This entry records a search among 12 crystals of two elements for one with a volume per atom of 25.7 Å³, to within 0.6 Å³. Candidates are calculated one after another using BLYP+D4 in GPAW. The following table gives the known mean atomic mass of each candidate.

| candidate | structure | mean atomic mass (u) |
|---|---|---|
| PtSe2 | CdI2 type | 117.67 |
| MgSi | P4/mmm | 26.20 |
| TiTe | rock salt | 87.73 |
| SnSe | rock salt | 98.84 |
| SnS2 | CdI2 type | 60.94 |
| SbAs | R3m | 98.34 |
| WS2 | P6_3/mmc | 82.65 |
| SnSe2 | CdI2 type | 92.22 |
| MoS2 | P-3m1 | 53.36 |
| SnAs | rock salt | 96.82 |
| HfN | rock salt | 96.25 |
| HfO2 | fluorite | 70.16 |

Among crystals of two elements, a higher mean atomic mass has in earlier results mostly gone with a larger volume per atom, and the selection is made accordingly.

The first calculation, for MoS2, yielded 17.3 Å³. As the value is too low, the search moved to a higher mean atomic mass, choosing SnSe2 (92.22 u). The calculation gave 26.0 Å³. This identifies the crystal in question, and no further candidates were examined.